**Tuning the volume per atom of TaP (I4_1md) by strain along [100] under uniaxial stress**

For TaP (I4_1md), the strain along [100] under uniaxial stress is varied until the volume per atom comes within 0.007 Å³ of 15.589 Å³, with each setting calculated in VASP 6.6.1 at the rSCAN level. Runs are possible at the following settings only: -2.4, -1.6, -0.8 and 0 %.

The search is started at -0.8 %, where 15.674 Å³ is found. Because stretching a crystal usually gives it more volume and the current value is too high, -2.4 % is chosen for the next run. It yields 15.587 Å³. This is within the tolerance around the target of 15.589 Å³, and the search is ended after two runs. For a result of exactly 15.589 Å³, interpolation between the runs gives a setting of approximately -2.363 %.